Tuning the volume per atom of CsYHgSe3 (Cmcm) by share of Se replaced by S

This exercise finds the share of Se replaced by S giving CsYHgSe3 (Cmcm) a volume per atom of 31.64 Å³, within 0.10 Å³. All runs are MACE-MPA-0 calculations in MACE. The calculations can be set up for the following settings and no others: 0, 16.7, 50, 83.3 and 100 %.

The first run, at 100 %, gives 30.07 Å³. The first result, taken at an end of the range, was too low. This leaves only one direction open. Running with 83.3 % gives 30.68 Å³. A straight line through the last two runs reaches the target at about 57 %. The nearest available setting is 50 %, which gives 31.65 Å³. The deviation from the target of 31.64 Å³ is within the tolerance, so no further runs are needed.